Density among crystals of three elements

We have 14 crystals of three elements. We want one whose density is 9.46 g/cm³, give or take 0.30 g/cm³. Candidates are calculated one by one with MACE-MPA-0 in MACE 0.3.16.

The known values of mean atomic mass for the candidates are as follows.

```json
[
  {"candidate": "K2Sn2O3 (R-3m)", "mean atomic mass (u)": 51.9},
  {"candidate": "La3ScO6 (R3)", "mean atomic mass (u)": 55.8},
  {"candidate": "CuAg3O2 (R-3m)", "mean atomic mass (u)": 69.9},
  {"candidate": "Al2Cd3Pt3 (Pmm2)", "mean atomic mass (u)": 122.1},
  {"candidate": "HfNi2Si2 (I4/mmm)", "mean atomic mass (u)": 70.4},
  {"candidate": "ScAl3O6 (Cm)", "mean atomic mass (u)": 22.2},
  {"candidate": "V2NiS4 (C2/m)", "mean atomic mass (u)": 41.3},
  {"candidate": "Zr5Se3S (Cm)", "mean atomic mass (u)": 80.6},
  {"candidate": "ZrHf2C3 (P2/m)", "mean atomic mass (u)": 80.7},
  {"candidate": "NdCuO2 (I4_1/amd)", "mean atomic mass (u)": 59.9},
  {"candidate": "ZrHfN2 (P4/mmm)", "mean atomic mass (u)": 74.4},
  {"candidate": "Ti3AlC (Pm-3m)", "mean atomic mass (u)": 36.5},
  {"candidate": "RuWN2 (P4/mmm)", "mean atomic mass (u)": 78.2},
  {"candidate": "Fe3Mo3Sn2 (R-3m)", "mean atomic mass (u)": 86.6}
]
```

Among crystals of three elements, a higher mean atomic mass mostly goes with a higher density. We use this to choose the next candidate.

First up is Zr5Se3S, with a result of 6.09 g/cm³. That is too low. So we pick a crystal with a higher mean atomic mass: Fe3Mo3Sn2, whose mean atomic mass is 86.6 u. It gives 9.65 g/cm³. This crystal meets the target of 9.46 g/cm³. The search is complete.